**Control of the maximum zone-centre phonon frequency without LO shift of Hg3Te2Se (I-4m2) by pressure**

This search seeks the pressure at which the maximum zone-centre phonon frequency without LO shift of Hg3Te2Se (I-4m2) equals 219.14 cm⁻¹ within 1.00 cm⁻¹, computed with Stillinger-Weber in LAMMPS. Calculations are available only at 0, 2, 4 and 6 GPa.

A first calculation at 0 GPa yields 202.67 cm⁻¹. Since the first run used an end setting and fell short, the remaining candidates lie on one side only. The next run, at 2 GPa, gives 210.91 cm⁻¹. A straight line through the last two runs reaches the target at about 4.0 GPa. The nearest available setting, 4 GPa, gives 218.56 cm⁻¹. This meets the target of 219.14 cm⁻¹ within tolerance, ending the search after three runs.

The following table collects all runs above, in order of execution.

| pressure (GPa) | max. phonon at Γ, no LO shift (cm⁻¹) |
|---|---|
| 0 | 202.67 |
| 2 | 210.91 |
| 4 | 218.56 |